At which pressure does the density of Al3Pt2 (P-3m1) reach 10.6 g/cm³, within 0.1 g/cm³? Calculations with MACE-MPA-0 in MACE are used to answer this question. Calculations are available only at the following settings: 0, 5, 10 and 20 GPa.

A first calculation at 0 GPa yields 9.7 g/cm³. It is well established that pressure raises the density. As the current result was too low, the setting 5 GPa was the sensible next choice, and it returned 10.0 g/cm³. The change was in the right sense but too small, and the search proceeds further, to 10 GPa, where the result is 10.2 g/cm³. A straight line through the last two runs reaches the target at about 20.0 GPa. The nearest available setting is 20 GPa, which gives 10.6 g/cm³. With this result inside the tolerance, the search is complete after four runs.